Which of 11 crystals of space group Imm2 has a formation energy of −0.727 eV/atom, within 0.100 eV/atom? We calculate the formation energy with r2SCAN in VASP 6.6.1, one candidate at a time. Earlier calculations provide the mean nearest-neighbour distance of every candidate, as listed here.

<table>
<tr><th>candidate</th><th>mean nearest-neighbour distance (Å)</th></tr>
<tr><td>ZrHfTaNb2N5</td><td>2.202</td></tr>
<tr><td>AlWMo2</td><td>2.663</td></tr>
<tr><td>HfTi2TaO8</td><td>1.982</td></tr>
<tr><td>Cd3TeSeS</td><td>2.647</td></tr>
<tr><td>Ti2SiGeO8</td><td>1.838</td></tr>
<tr><td>K4HfCS6</td><td>2.381</td></tr>
<tr><td>AlIn2SbN2</td><td>2.167</td></tr>
<tr><td>ZrHf3N4</td><td>2.256</td></tr>
<tr><td>Mg5Te2Se2S</td><td>2.597</td></tr>
<tr><td>HfTiW2Mo2</td><td>2.794</td></tr>
<tr><td>HfTi2CN2</td><td>2.150</td></tr>
</table>

For crystals of space group Imm2, earlier results point to a simple trend: the mean nearest-neighbour distance and the formation energy tend to rise together, so a larger mean nearest-neighbour distance mostly means a higher formation energy. That trend guides our choice.

Starting with ZrHf3N4, we find a formation energy of −1.964 eV/atom. The value lies below the target, so we turn to Mg5Te2Se2S, whose mean nearest-neighbour distance of 2.597 Å is larger. It comes out at −1.312 eV/atom. The result is below the target. We therefore move to a larger mean nearest-neighbour distance and try AlWMo2 (2.663 Å), which gives −0.073 eV/atom. A straight line through the last two results puts the target at a mean nearest-neighbour distance of about 2.628 Å. Of the candidates left, Cd3TeSeS comes nearest (2.647 Å), and it gives −0.680 eV/atom. This is the crystal we were looking for.